In this example we had 12 crystals that contain sulfur and wanted to find one with a formation energy of -0.64 eV/atom, within 0.03 eV/atom. We calculated the formation energy with SevenNet-0+D3(BJ) in SevenNet 0.13.0, one candidate at a time. We began by looking up the volume per atom of each candidate, which earlier calculations had already provided. These values are collected here.

```
candidate       structure  volume per atom (Å³)
InAgS2               Ama2                 24.42
Al4TeSe2S            P3m1                 25.11
Sb2SeSI2           Pmc2_1                 30.10
PrBiS2Cl2            P4mm                 23.12
Ga3InSe2S2             Pm                 24.60
MgZnCd2S4            P3m1                 22.98
Cd4TeSeS2            P3m1                 28.26
Bi4Sb4Te3Se3S6         Pm                 27.09
Ga2SeS             P6_3mc                 23.19
Mg2HgSeS2            Imm2                 24.55
Sb2Te2S               R3m                 28.85
InBi2SbTe4S2           Pm                 29.39
```

From earlier results we knew that, for crystals that contain sulfur, the formation energy mostly rose with the volume per atom. So when we needed a higher formation energy, we looked at candidates with a larger volume per atom.

1. Our first calculation was for Sb2Te2S, which gave -0.18 eV/atom.
2. The result was above the target. We therefore picked Al4TeSe2S, with a smaller volume per atom of 25.11 Å³, and got -0.60 eV/atom.
3. A straight line through the last two results gave about 24.75 Å³ for the volume per atom we needed. The closest candidate still available was Ga3InSe2S2, at 24.60 Å³, and it gave -0.62 eV/atom.

This crystal met the target of -0.64 eV/atom within the tolerance, so we stopped.